We search 10 crystals that contain tin for one with a maximum zone-centre phonon frequency without LO shift of 691 cm⁻¹, within 20 cm⁻¹, and calculate the maximum zone-centre phonon frequency without LO shift with PET-OMat-S in UPET for one candidate at a time.

For every candidate, the mean atomic mass is known in advance. The table lists it.

```
candidate	structure	mean atomic mass (u)
SnSO	P4/nmm	55.59
Si5Ge2SnC4	Pmm2	37.70
La2ZnCu2Sn	Pc	98.17
ZnCdSn2O4	Cm	59.90
ZrSnSe4	Cmmm	87.64
CoSn2	I4/mcm	98.78
CuAg5Sn2	Pmm2	105.04
CoAuSn2	P-3m1	123.33
AgPdSn	I4/mmm	111.00
CuAgSnBi	Pmm2	124.78
```

Earlier results for crystals that contain tin show that those with a higher mean atomic mass mostly have a lower maximum zone-centre phonon frequency without LO shift, and this guides the choice. First we calculate La2ZnCu2Sn and obtain 213 cm⁻¹. To bring the value up, we take Si5Ge2SnC4, a crystal with a lower mean atomic mass of 37.70 u. The result is 701 cm⁻¹. This crystal is the one the search looks for, so it ends here.